Among 11 films with (100) faces that contain tellurium, one with an electron affinity of 4.4 eV, within 0.1 eV, was sought. Candidates were calculated one after another with r2SCAN, using VASP 6.6.1. The band gap of each candidate, known from earlier calculations, was as follows.

\begin{tabular}{lrrr}
\hline
candidate & crystal structure & film & band gap (eV) \\
\hline
ZnCd2Te3(100) & Imm2 & 8.9 Å & 1.97 \\
Cd3TeSeS(100) & Imm2 & 4.4 Å & 2.01 \\
Cd5TeSe2S2(100) & I-4m2 & 4.3 Å & 1.89 \\
Cu2SnTe3(100) & Imm2 & 4.3 Å & 0.47 \\
Sn3TeSe2(100) & Immm & 8.7 Å & 0.62 \\
SnPbTeS(100) & Pmmn & 8.7 Å & 0.67 \\
CdAg2SiTe4(100) & I-42m & 15.7 Å & 1.04 \\
Sc2GeTe4(100) & I-4m2 & 8.8 Å & 0.72 \\
Ag2HgSiTe4(100) & I-42m & 9.4 Å & 0.45 \\
InTlTe2(100) & I4/mcm & 12.6 Å & 1.21 \\
La2SbTe3(100) & P4/nmm & 8.8 Å & 0.37 \\
\hline
\end{tabular}

The choice of candidates followed earlier results for films with (100) faces that contain tellurium, in which a larger band gap mostly came with a smaller electron affinity.

First, Sc2GeTe4(100) was taken, giving an electron affinity of 4.1 eV. Too low. The search moved to a smaller band gap and chose La2SbTe3(100), at 0.37 eV, which gave 4.4 eV. This was the crystal sought, and the search ended after two runs.